The pressure is sought at which Ga2O3 (R-3c) has a lattice parameter c of 13.455 Å, to within 0.008 Å. The lattice parameter c is calculated with PBE using ABINIT 10.8.3. Runs can be performed at 0, 1.5, 3 and 6 GPa, and at no other setting.

Starting at 0 GPa, the calculation returns 13.616 Å. It is known that pressure usually shortens the lattice parameters. As the value was too high, the search moved to 3 GPa, and the result was 13.535 Å. A linear estimate based on the last two runs points to about 6.0 GPa, and the nearest available setting, 6 GPa, yields 13.459 Å. The result agrees with the target of 13.455 Å within the tolerance, so no further runs were made.